**Which biaxial strain in the (001) plane gives SiGe2C (P-4m2) the wanted mean nearest-neighbour distance**

Target: a mean nearest-neighbour distance of 2.120 Å for SiGe2C (P-4m2), within 0.003 Å. The biaxial strain in the (001) plane is varied. Runs use r2SCAN in GPAW 26.7.0. Runs are available only at -3, -1.5, 0, +1.5 and +3 %.

The first run is at 0 %. It gives 2.151 Å. So far the value is too high. The search moves to -1.5 % because stretching a crystal usually moves its atoms apart. Result: 2.134 Å. A linear estimate from the last two runs puts the target at about -2.7 %. The next run is at -3 %, the nearest setting. Result: 2.118 Å. This meets the target of 2.120 Å. No further runs.